### Searching crystals of three elements for a chosen minimum optical phonon frequency

Which of 11 crystals of three elements has a minimum optical phonon frequency of 143.84 cm⁻¹, within 4.00 cm⁻¹? The minimum optical phonon frequency is calculated with PET-OMat-S in UPET, one candidate at a time.

Previous work has computed the bulk modulus for each candidate. The table collects these values.

```
candidate          bulk modulus (GPa)
TiVSi2 (Pmmm)                   146.6
AgAuSn2 (P-6m2)                  61.5
TaW2N3 (R32)                    345.4
CoRuB (Fmmm)                    258.5
Sc4CN3 (Pm-3m)                  179.8
CoCu2Ag (P3m1)                  132.5
MnRh2Sn (Heusler)               166.9
Si5Ge6Sn (Pm)                    65.3
NbCo2Rh (P4/mmm)                222.1
GdV2Ge2 (I4/mmm)                112.3
Fe3CoNi3 (Cm)                   155.6
```

Past calculations on crystals of three elements point to a trend. A higher bulk modulus mostly comes with a higher minimum optical phonon frequency. This guides the choice of candidates.

The search opens with Sc4CN3. Its minimum optical phonon frequency is 235.25 cm⁻¹. This is above the target. A candidate with a lower bulk modulus should help, and Si5Ge6Sn has one, at 65.3 GPa. Its result is 46.41 cm⁻¹. A straight line through the last two results puts the target at a bulk modulus of about 124.4 GPa. Of the candidates left, CoCu2Ag comes nearest, at 132.5 GPa. It gives 61.67 cm⁻¹. That is too low, so the next candidate should have a higher bulk modulus. The choice is MnRh2Sn, whose bulk modulus is 166.9 GPa. It gives 143.32 cm⁻¹. The result for MnRh2Sn is 143.32 cm⁻¹, which meets the target of 143.84 cm⁻¹. The search needed four runs.